Candidates from crystals that contain phosphorus for a given mean nearest-neighbour distance

Goal: among 11 crystals that contain phosphorus, find one with a mean nearest-neighbour distance of 2.108 Å (tolerance 0.030 Å). Each candidate is calculated separately in SIESTA 5.4.2 at the vdW-DF-C09 level.

Listed below is the mean atomic mass of every candidate, known in advance.

```
candidate,structure,mean atomic mass (u)
Al3PN2,P3m1,23.32
Ga2InP3,R3,57.86
GaB3PN3,Cm,21.89
SrGa2P2,P6_3/mmc,57.80
K2Mg2SbP,P4mm,46.59
AlPS4,I222,31.03
Ga5As2P3,R3m,59.14
CdGeP2,I-42d,61.75
GaIn2AsP2,I-4m2,72.71
Fe2GeP,P-6m2,53.82
In2SbP,P3m1,95.59
```

Choice of candidate uses a trend from earlier results: among crystals that contain phosphorus, those with a higher mean atomic mass mostly have a larger mean nearest-neighbour distance. Starting with CdGeP2, the mean nearest-neighbour distance comes out at 2.411 Å. The result is above target. Next comes Fe2GeP, whose mean atomic mass is lower at 53.82 u, and it gives 2.296 Å. The last two results, joined by a straight line, point to a mean atomic mass of about 40.86 u. Taking K2Mg2SbP, at 46.59 u, gives 2.988 Å. For K2Mg2SbP the value went the wrong way. The mean atomic mass alone does not decide the outcome. To bring the value down, GaB3PN3 is chosen (mean atomic mass 21.89 u, lower). Result: 1.567 Å. A straight line through the last two results puts the target at a mean atomic mass of about 31.29 u. Nearest among those left is AlPS4 (31.03 u), which gives 2.126 Å. Match found. The search ends with this crystal.